We search for the pressure that brings the lattice parameter c of Zn2SeS (R3m) to 18.8085 Å, with a tolerance of 0.0200 Å. Each run uses PET-MAD-S 1.6 in UPET 0.3.1. The choice of settings is limited to 0, 1.5, 3 and 4.5 GPa.

A first run at 0 GPa returns 19.1701 Å. It is known that pressure usually shortens the lattice parameters. The value so far is too high, so the next run uses 1.5 GPa, with a result of 19.0372 Å. A straight line through the last two points hits the target at about 4.1 GPa. At 4.5 GPa, the closest available, we obtain 18.8060 Å. This falls within the tolerance. The search is complete after three runs.